This section asks which biaxial strain in the (001) plane gives Y3Sc4N7 (Cm) a minimum direct gap of 1.07 eV, within 0.01 eV. Each run is an r2SCAN+rVV10 calculation in VASP 6.6.1. We used crystal structures relaxed earlier with r2SCAN. Runs can be carried out at -3, -2, -1 and 0 % but not in between or beyond these settings.

Our first run is at -2 % and gives 0.98 eV. Since the result is too low and the direction is not yet known, a second run at 0 % is needed. It yields 1.07 eV. The result falls within the tolerance, which completes the search in two runs.